### Finding the biaxial strain in the (010) plane that gives YScTa2O8 (P2) the density we want

We run VASP with r2SCAN on YScTa2O8 (P2) and change the biaxial strain in the (010) plane until the density lands on 7.107 g/cm³, within 0.008 g/cm³. Here the calculations cover -0.75, 0, +0.75 and +1.5 % and no other settings.

We begin with 0 %, which gives 7.054 g/cm³. Right now we are too low. Here the physics helps: stretching a crystal usually lowers its density. That points us to -0.75 %, which gives 7.105 g/cm³. That is within the tolerance, so we stop here after two runs.